Adjusting biaxial strain in the (110) plane to reach a target mean nearest-neighbour distance in BaZrO3 (cubic perovskite)

Goal: find the biaxial strain in the (110) plane at which the mean nearest-neighbour distance of BaZrO3 (cubic perovskite) equals 2.2746 Å to within 0.0007 Å. Method: PET-MAD-S 1.6+D3(BJ) calculations in UPET. Runs can be done at -1.2, 0, +1.2 and +2.4 %, and at no other setting.

The first setting tried is 0 %, which gives 2.2688 Å. At this point the result is too low. It is known that stretching a crystal usually moves its atoms apart. Applying this, the next setting is +1.2 %, and the run gives 2.2724 Å.

A straight line through the last two runs reaches the target at about +1.9 %. The nearest available setting is +2.4 %, and it gives 2.2761 Å. Settings +1.2 % and +2.4 % bracket the target of 2.2746 Å, yet both results lie outside the tolerance, and no setting exists between them. The best available result is therefore 2.2761 Å, obtained with +2.4 %. Drawing a straight line between the two results gives about +1.9 % as the point where the target would be reached.